What biaxial strain in the (001) plane puts the density of states near the Fermi level of Mn6GaInC2 (P4/mmm) at 0.931 states/eV per atom? Within 0.010 states/eV per atom is good enough. We try settings one by one with PBE in SIESTA. We can't pick any setting we like. We can run at -3, -1.5, 0 and +3 %, and only there.

We start at 0 %. That gives 0.808 states/eV per atom. We're below the target. Which way to move? One run can't say. So we try +3 %, and get 0.925 states/eV per atom. Close enough to 0.931 states/eV per atom. We can stop.